The aim is to determine at which strain along [11-20] under uniaxial stress the volume per atom of GaSe (P6_3mc) reaches 24.835 Å³, within 0.010 Å³. This is addressed with calculations at the MACE-MPA-0+D3(BJ) level in MACE 0.3.16. Calculations are available only at -0.5, 0, +0.5 and +1 %.

Starting at 0 %, the calculation gives 24.708 Å³.

The value obtained so far is too low. Since stretching a crystal usually gives it more volume, the next setting is +0.5 %, which gives 24.774 Å³.

On a linear estimate from the last two points, the target would be met at about +0.96 %. A run at +1 %, the nearest setting available, gives 24.839 Å³.

With this result inside the tolerance, the search is complete after three runs.

For reference, all runs are collected in the table below in chronological order.

```
strain (%),volume per atom (Å³)
0,24.708
0.5,24.774
1,24.839
```